## Screening of crystals that contain sulfur for a target volume per atom

I wanted to find out which of 9 crystals that contain sulfur had a volume per atom of 20.48 Å³, within 0.30 Å³. The candidates were calculated one at a time with PBEsol in the unnamed plane-wave code. Before the search began, the mean atomic mass of each candidate was known. It is given below.

| candidate | structure | mean atomic mass (u) |
|---|---|---|
| Zn6TeSe3S2 | P2 | 68.4 |
| Ge2TeS | Cm | 76.2 |
| Be2InCuS4 | I-42m | 40.6 |
| Cr2FeS4 | spinel | 41.2 |
| BaLa3As3S | P-6m2 | 101.4 |
| GaAuS2 | I-42d | 82.7 |
| MgZn2S3 | Cmc2_1 | 41.9 |
| PtSn3SeS7 | R3m | 71.2 |
| LaS | NiAs type | 85.5 |

For crystals that contain sulfur, earlier results had shown that a higher mean atomic mass mostly went with a larger volume per atom. The next candidate was chosen with this in mind. The first candidate was PtSn3SeS7, with a calculated volume per atom of 23.01 Å³. This was too high, so a crystal with a lower mean atomic mass was chosen next: MgZn2S3, whose mean atomic mass was 41.9 u. It gave 20.27 Å³. This identified the crystal that had been sought, so no more candidates were checked.